Task: find the biaxial strain in the (110) plane that brings the mean nearest-neighbour distance of BaFe2As2 (I4/mmm) to 2.521 Å (tolerance 0.001 Å). Method: MACE-MPA-0, program: MACE. The calculations are restricted to the settings -2.25, -1.5, -0.75 and 0 %.

First run: 0 %, result 2.530 Å.
With the value too high, the next setting is chosen on the side indicated by physics: stretching a crystal usually moves its atoms apart. This gives −0.75 %, with the result 2.522 Å.
The tolerance is met, so no further run is needed.